Among 14 crystals of space group P-1, I looked for a density of 2.806 g/cm³ to within 0.300 g/cm³, calculating one candidate at a time with PBE+D3(BJ) in VASP.

Here is the mean atomic mass of each candidate, known in advance:

```
candidate,mean atomic mass (u)
SnSe,98.84
H5C3,5.13
C,12.01
Al,26.98
Zn,65.38
Hf2Pd2Se2Br2O3,85.05
AsPH8C4S2O,14.24
Sn4Se3,101.68
NaCl,29.22
BN,12.41
MoTe2,117.05
HgH4C4N2Cl2,27.04
BH8C2N,4.74
Na2F,21.66
```

Earlier results for crystals of space group P-1 show that those with a higher mean atomic mass mostly have a higher density, and I used this to guide my choice. The first candidate is Na2F, and its density comes out as 1.908 g/cm³. Since the value is too low, I chose HgH4C4N2Cl2, with a mean atomic mass of 27.04 u, which is higher. The result is 3.369 g/cm³. The result is above the target, so I picked Al, whose mean atomic mass is lower at 26.98 u. It gives 2.838 g/cm³. This is the crystal I was looking for, and the search ends after three runs.